Which share of As replaced by P gives BePbAs2 (R3m) a lattice parameter c of 19.652 Å, within 0.040 Å? Runs with r2SCAN in the unnamed code settle this. Restrict the search to 0, 25, 50, 75 and 100 %, since these are the only settings at which runs can be carried out.

Run 1 at 25 %: 20.027 Å. Since the result exceeds the target and one run gives no direction, we next try 75 % and obtain 19.641 Å. That is close enough to the target, so we stop here. By interpolation, the setting for exactly 19.652 Å is about 73.6 %.